For LiScS2 (R-3m), the volume per atom is to be brought to 16.76 Å³, within 0.04 Å³, by choosing the biaxial strain in the (0001) plane. Calculations with PBEsol in Quantum ESPRESSO at different settings settle the question. Calculations are available only at -3, -2, -1 and 0 %, so the answer has to be chosen from among these settings.

The first run, at 0 %, gives 17.25 Å³.

As the value we have is too high, we use the fact that stretching a crystal usually gives it more volume to decide where to go next. This points to -1 %, for which the calculation gives 17.01 Å³.

A linear estimate based on the last two runs gives about -2.0 %. The nearest possible setting, -2 %, yields 16.77 Å³.

With this result inside the tolerance, the search is finished.